The question here is at which biaxial strain in the (0001) plane the density of ZnS (wurtzite) reaches 4.07 g/cm³, within 0.01 g/cm³. I answered it with PBE calculations in VASP. We were limited to runs at -1.5, -1, -0.5 and 0 %.

The first run, at 0 %, gives 4.00 g/cm³.

So far the result is too low. Since stretching a crystal usually lowers its density, the next setting should be -0.5 %. The run with -0.5 % gives 4.03 g/cm³.

Following a straight line through the last two points, the target lies near -1.17 %. The next run is therefore at -1 %. It gives 4.06 g/cm³.

This result is within the tolerance of the target. The search ends here.

The runs described so far are listed below. The first run is at the top.

| strain (%) | density (g/cm³) |
|---|---|
| 0 | 4.00 |
| -0.5 | 4.03 |
| -1 | 4.06 |